### Screening crystals of three elements for a target effective hole mass

Task: find which of 11 crystals of three elements has an effective hole mass of 0.540 mₑ, within 0.050 mₑ. Effective hole mass calculated one candidate at a time with r2SCAN in the unnamed code.

Band gap for each candidate, from earlier calculations:

```
candidate         structure  band gap (eV)
CsPbCl3    cubic perovskite          2.466
LiBS2                 I-42d          2.822
LaScO3                P-6m2          1.955
Zn2Sn5O7               C2/m          0.678
Si4GeC5               I-4m2          1.718
TiSi2O6                  C2          4.798
InAlN2                  R3m          1.236
Hf2Pb3O7             I4/mmm          2.478
GeSnO4                 Cmmm          1.833
Al3SbAs2               P3m1          1.083
Zn3CdO4                 R3m          0.535
```

The choice of candidates relies on earlier results for crystals of three elements, in which a larger band gap has mostly come with a larger effective hole mass.

The first candidate, TiSi2O6, gives 2.760 mₑ.

Above target. The next candidate, InAlN2, has a smaller band gap of 1.236 eV and returns 0.415 mₑ.

Linear estimate: band gap about 1.426 eV. Closest remaining candidate Si4GeC5 (1.718 eV): 0.454 mₑ.

Linear estimate puts the band gap at about 2.781 eV, so LiBS2 (2.822 eV) is next. It gives 0.495 mₑ.

This is the crystal sought. Search closed.